The question here is which pressure brings the band gap of SiGeO4 (Fmmm) to 4.50 eV, within 0.04 eV. I ran PBE in CP2K to find it. The available runs cover 0, 3, 6 and 12 GPa and nothing in between.

At 0 GPa the result is 3.65 eV. My first run used a setting at one end of the available range, and the value came out too low. That left only the settings on one side. I ran 3 GPa next, and it gave 3.96 eV. A linear estimate gives about 8.2 GPa. The nearest available setting is 6 GPa, and there the value is 4.20 eV. From a straight line through the last two runs I expect the target near 9.7 GPa, so I go to 12 GPa, the closest available. The result is 4.50 eV. That is within the tolerance, so I ended the search here after four runs.

For reference, here are all the runs from this entry, in the order they were made.

| pressure (GPa) | band gap (eV) |
|---|---|
| 0 | 3.65 |
| 3 | 3.96 |
| 6 | 4.20 |
| 12 | 4.50 |